### Finding a crystal of the required maximum zone-centre phonon frequency without LO shift among crystals of the Cu3Au type that contain aluminium

We are looking for a crystal with a maximum zone-centre phonon frequency without LO shift of 383.05 cm⁻¹, give or take 6.00 cm⁻¹, among 11 crystals of the Cu3Au type that contain aluminium. Each candidate is calculated in turn with PBEsol, using the unnamed plane-wave code. The mean atomic mass is available for all the candidates, as follows.

| candidate | mean atomic mass (u) |
|---|---|
| Al3Pt | 69 |
| ScAl3 | 31 |
| TiAl3 | 32 |
| AlAg3 | 88 |
| AlPt3 | 153 |
| AlMo3 | 79 |
| AlFe3 | 49 |
| MnAl3 | 34 |
| LuAl3 | 64 |
| Al3Mo | 44 |
| Al3Rh | 46 |

As a guide: in earlier results for crystals of the Cu3Au type that contain aluminium, a higher mean atomic mass usually came with a lower maximum zone-centre phonon frequency without LO shift. First up is AlMo3, which gives 340.00 cm⁻¹. Too low. Moving to a lower mean atomic mass, we try AlFe3 (49 u), which gives 370.15 cm⁻¹. Linear estimate from the last two results: a mean atomic mass of about 36 u. The closest remaining candidate is MnAl3, at 34 u, which gives 383.63 cm⁻¹. This crystal is the one sought, and the search ends.